We have 16 crystals of space group C2 and want the one whose longitudinal speed of sound is 5.968 km/s, give or take 0.100 km/s. Each candidate is calculated separately with SevenNet-0 in SevenNet.

For each candidate, the volume per atom is known from earlier work. The table lists them.

| candidate | volume per atom (Å³) |
|---|---|
| Li2Ga2TeSe3 | 25.6 |
| Hf3Si3N8 | 11.8 |
| Si3Ge2SnN8 | 11.3 |
| ZrTaSi2Ge2 | 16.4 |
| Ni2Pt2RhRu | 13.6 |
| Mg2Ge2AsP3 | 23.3 |
| Co4RuMo3 | 13.1 |
| ZnCd6Hg3Te8Se2 | 34.5 |
| Li2Ga2Se3S | 23.3 |
| YScTaNbO8 | 12.0 |
| Al2BBiO6 | 12.2 |
| GeSn3F8 | 19.0 |
| Ge2SnO6 | 15.6 |
| TiGe2O6 | 16.4 |
| AlGa2Ag3Se6 | 25.7 |
| MgGa2Te2Se2 | 29.3 |

For crystals of space group C2, previous results suggest that the volume per atom and the longitudinal speed of sound tend to move in opposite directions. So a candidate with a larger volume per atom is likely to have a lower longitudinal speed of sound.

1. The first candidate is Co4RuMo3, and its longitudinal speed of sound comes out at 5.689 km/s.
2. To bring the value up, the next candidate needs a smaller volume per atom. That is Hf3Si3N8, with 11.8 Å³, which gives 6.016 km/s.

So this crystal is the one, found after two runs.